This entry searches for the pressure at which the lattice parameter c of Al2BN3 (P3m1) is 14.2277 Å, allowing 0.0060 Å. r2SCAN calculations in VASP 6.6.1 supply the values. The calculations can be set up at 0, 2, 4, 6 and 8 GPa, and at no other settings.

Starting at 0 GPa, the calculation gives 14.2894 Å. The value so far is too high. Since pressure usually shortens the lattice parameters, the next run moves to 2 GPa, which gives 14.2561 Å.

The straight line through the two latest points crosses the target at roughly 3.7 GPa. At 4 GPa, the nearest setting, the value is 14.2241 Å. This lies within the tolerance of the target, so the search ends here.